The search described here concerns the strain along [11-20] under uniaxial stress at which the minimum direct gap of Cd2PI (P3m1) attains 0.403 eV, allowing a deviation of 0.007 eV. It relies on calculations with r2SCAN, run in GPAW 26.7.0. The atomic positions and cell shapes were taken from earlier relaxations carried out with PBEsol. Calculations can be performed only at the following settings: 0, +1, +2 and +3 %.

The search begins at 0 %, where the result is 0.453 eV. At the limit of the range the value obtained was higher than required. The search therefore moves inward to +1 %, for which the calculation gives 0.403 eV. This result meets the target of 0.403 eV: at +1 %, the value is 0.403 eV. The search required two runs in total.